The aim was to identify the number of layers at which SnO (P4/nmm) has an electron affinity of 3.79 eV, within 0.05 eV. To this end, rev-vdW-DF2 calculations were carried out with VASP. No runs are possible at settings other than 1, 2, 3 and 4 layers.

The first calculation, performed at 2 layers, yielded 3.55 eV.

The value was too low. To establish the direction of the change, a further run was carried out at 1 layer, which gave 2.57 eV.

As the last step had been taken in the wrong direction, the setting was changed to 3 layers on the opposite side, where 3.82 eV was obtained.

With this value, the target is reproduced within the tolerance, and the search was terminated.